Goal: a band gap of 0.606 eV, within 0.050 eV, among 9 crystals of space group P3m1. Candidates are run singly with WC in ABINIT. For each candidate, the formation energy is available from earlier calculations. The values are as follows.

```
candidate,formation energy (eV/atom)
AlGa2As2P,-0.401
LiAlTe2,-0.593
AlSbP2,-0.041
Si5Sn,0.103
CdZnS2,-0.697
AlInP2,-0.372
GaIn3N4,-0.104
AlGa2SbAs2,-0.227
Si5Ge,0.007
```

Earlier results for crystals of space group P3m1 show that those with a higher formation energy mostly have a smaller band gap. This guides the choice of the next candidate.

Si5Sn is calculated first and gives 0.000 eV. The value is too low. AlGa2SbAs2, whose formation energy is lower at -0.227 eV/atom, gives 0.000 eV. The result is below target. Next is LiAlTe2, with a lower formation energy of -0.593 eV/atom, giving 0.575 eV. With this result inside the tolerance, this crystal is the answer. The search ends.